Which of 8 films with (010) faces has an ionisation energy of 5.411 eV, within 0.100 eV? We calculated the ionisation energy for one candidate at a time with LDA in Quantum ESPRESSO 7.5.

Previous calculations provide the band gap for every candidate, listed below.

```json
[
  {"candidate": "Zn3SeS2(010)", "crystal structure": "Cc", "film": "17.2 Å", "band gap (eV)": 2.028},
  {"candidate": "TiSiO4(010)", "crystal structure": "Cmmm", "film": "6.2 Å", "band gap (eV)": 1.410},
  {"candidate": "ZrTiO4(010)", "crystal structure": "Pc", "film": "9.8 Å", "band gap (eV)": 3.618},
  {"candidate": "ZrPbS3(010)", "crystal structure": "Pnma", "film": "3.7 Å", "band gap (eV)": 2.024},
  {"candidate": "Al2Ga2InAs5(010)", "crystal structure": "Imm2", "film": "4.0 Å", "band gap (eV)": 1.362},
  {"candidate": "Pt3Se4S2(010)", "crystal structure": "Cm", "film": "3.7 Å", "band gap (eV)": 0.199},
  {"candidate": "SiSn(010)", "crystal structure": "Imm2", "film": "8.4 Å, H-capped", "band gap (eV)": 0.203},
  {"candidate": "AlIn2As2P(010)", "crystal structure": "Cm", "film": "6.2 Å", "band gap (eV)": 0.385}
]
```

For films with (010) faces, earlier results show that a larger band gap mostly goes with a higher ionisation energy. The choice of candidate follows this.

The first candidate is SiSn(010), with an ionisation energy of 4.271 eV. Below the target, hence a larger band gap: Al2Ga2InAs5(010), with 1.362 eV, gives 5.424 eV. At 5.424 eV, Al2Ga2InAs5(010) meets the target, and the search needed two runs.